Which of 11 crystals that contain chlorine has a minimum direct gap of 5.662 eV, within 0.200 eV? Calculations in GPAW 26.7.0 with HSE06@PBE answer this, one candidate after another. The crystal structures had been relaxed beforehand with a different method, PBEsol. We know the mean atomic mass of each candidate in advance. The table shows these values.

<table>
<tr><th>candidate</th><th>mean atomic mass (u)</th></tr>
<tr><td>K2SnCl6 (Fm-3m)</td><td>45.5</td></tr>
<tr><td>NaAgCl2 (P4/mmm)</td><td>50.4</td></tr>
<tr><td>Cs3CdCl5 (I4/mcm)</td><td>76.5</td></tr>
<tr><td>ZnCdCl4 (I-4)</td><td>53.3</td></tr>
<tr><td>Ag6ICl5 (Cmmm)</td><td>79.3</td></tr>
<tr><td>Cs4ZnCl6 (Im-3m)</td><td>73.6</td></tr>
<tr><td>CdBiS2Cl (Pnma)</td><td>84.2</td></tr>
<tr><td>Li4BrCl3 (C2/m)</td><td>26.8</td></tr>
<tr><td>Ca2BiCl (P3m1)</td><td>81.1</td></tr>
<tr><td>BaBrClO6 (Cc)</td><td>38.7</td></tr>
<tr><td>Cs2Tl2BrCl5 (I4mm)</td><td>93.2</td></tr>
</table>

We use a rule from earlier results for crystals that contain chlorine. In these crystals, the minimum direct gap mostly falls as the mean atomic mass rises. So a higher mean atomic mass points to a smaller minimum direct gap.

NaAgCl2 is the first candidate. It gives a minimum direct gap of 4.797 eV. This result is too low. A crystal with a lower mean atomic mass is tried next. That is BaBrClO6, with a mean atomic mass of 38.7 u. It gives 5.786 eV. This crystal meets the target within the tolerance. No further candidates are needed.